Which of 8 crystals of space group Pmn2_1 that contain phosphorus has a formation energy of -0.936 eV/atom, within 0.030 eV/atom? The formation energy is calculated with PBE in CP2K, one candidate at a time. Each candidate with its known mean atomic mass:

```
candidate    mean atomic mass (u)
AlInAsP                     61.92
Li3PO4                      14.47
Al2AsP                      39.96
Al3Ga3As4P2                 54.31
AlTlAsP                     84.31
TaNbAsP                     94.94
Zr2AlP                      60.10
Ca6AsPN2                    37.44
```

Within crystals of space group Pmn2_1 that contain phosphorus, earlier data link a higher mean atomic mass with a higher formation energy in most cases. This guides the choice, and the rule is not applied beyond crystals of space group Pmn2_1 that contain phosphorus. TaNbAsP comes first and gives -0.801 eV/atom. The result exceeds the target. Next is AlTlAsP, whose mean atomic mass is lower at 84.31 u, and it gives -0.170 eV/atom. Contrary to the rule of thumb, AlTlAsP moves the result away from the target, which shows that the mean atomic mass is not the only factor. The search continues. The next candidate, Zr2AlP, has a lower mean atomic mass of 60.10 u and gives -0.920 eV/atom. This crystal is the one sought, and the search ends after three runs.